The aim here is to find the biaxial strain in the (0001) plane that gives CrMoN2 (P-3m1) a mean nearest-neighbour distance of 2.0930 Å within 0.0020 Å. All calculations were done with PET-MAD-S 1.6 in UPET. Only -1.5, 0, +1.5 and +3 % can be used as settings.

I started at 0 %, which gives 2.0668 Å.

I found the value to be too low. As stretching a crystal usually moves its atoms apart, the next setting to try was +3 %, and it gave 2.0924 Å. This falls within the tolerance, which ends the search after two runs.